A series of PET-OMat-S calculations in UPET 0.3.1 was undertaken to establish the biaxial strain in the (0001) plane at which the in-plane stress of AlCo (R-3m) lies within 0.30 GPa of 2.61 GPa. The runs are restricted to -1, -0.5, +0.5 and +1 %, and no other settings are available.

The initial run was made at -0.5 % and produced -1.44 GPa. It is established that more stretching needs more tensile stress. Given that the value so far is too low, the next setting to examine is +0.5 %, and its result is 1.33 GPa. A linear estimate from the last two results places the target at about +0.96 %. The run was made at +1 %, the closest setting available, and yielded 2.62 GPa. The result is within the tolerance, so no further runs are required.